To find the thickness of a film with (11-20) faces for which the surface energy of HfSiC2 (R3m) is 1.669 J/m² (within 0.010 J/m²), I ran a series of PBEsol calculations in VASP. Only 6.6, 8.2, 9.8 and 11.5 Å can be used as settings.

I started at 6.6 Å, which gives 1.718 J/m². First run: an extreme setting, and the value is too high. There is nothing further out in that direction, so the search moves the other way. 9.8 Å gives 1.554 J/m². Since the results at 6.6 Å and 9.8 Å bracket the target, the next run was at 8.2 Å, between the two. It yields 1.663 J/m². The run at 8.2 Å gives 1.663 J/m², which meets the target of 1.669 J/m².